Among 12 crystals of space group P3m1, which one reaches a maximum zone-centre phonon frequency without LO shift of 429 cm⁻¹ within 20 cm⁻¹? MACE-MPA-0 calculations in MACE 0.3.16 test one candidate at a time. The following table lists the bulk modulus for every candidate, taken from earlier calculations.

```
candidate  bulk modulus (GPa)
Ga3As2P                 71.47
Ta2V2CN3               262.27
Mg4SiSnO8               96.44
HfTi2CN2               274.47
Hf2NbC2N               279.25
ZrHf2VN4               242.38
Si2SnC3                170.73
ZnSiCS                 110.68
Ta4PtSnC4              123.58
WMo7N8                 369.38
Al2InAsP2               78.50
Cd6TeSe4S               39.32
```

For crystals of space group P3m1, earlier results link a higher bulk modulus to a higher maximum zone-centre phonon frequency without LO shift in most cases. The choice of the next candidate follows this trend.

The search starts with ZnSiCS, which gives 516 cm⁻¹.

The value is too high. With a lower bulk modulus of 71.47 GPa, Ga3As2P is next and gives 343 cm⁻¹.

A linear estimate from the last two results points to a bulk modulus of about 90.96 GPa. The closest remaining candidate is Mg4SiSnO8, at 96.44 GPa, which gives 853 cm⁻¹.

Drawing a straight line through the last two results gives a bulk modulus of about 75.68 GPa. Al2InAsP2, with 78.50 GPa, lies nearest and yields 429 cm⁻¹.

The result lies within the tolerance, so this crystal is the one sought. The search took four runs.